**SiSn3O8 (R-3): setting the mean nearest-neighbour distance by varying the biaxial strain in the (0001) plane**

At which biaxial strain in the (0001) plane does the mean nearest-neighbour distance of SiSn3O8 (R-3) come to 1.892 Å, within 0.001 Å? This was determined from PBEsol calculations in VASP. It should be kept in mind that calculations are possible at -1, -0.5, 0, +0.5 and +1 % and at no other settings.

A first calculation was made at 0 %, giving 1.905 Å. The value so far is too high. Since stretching a crystal usually moves its atoms apart, the next run uses −1 %, which gives 1.892 Å. The target of 1.892 Å is thus met within tolerance, and the search stops here.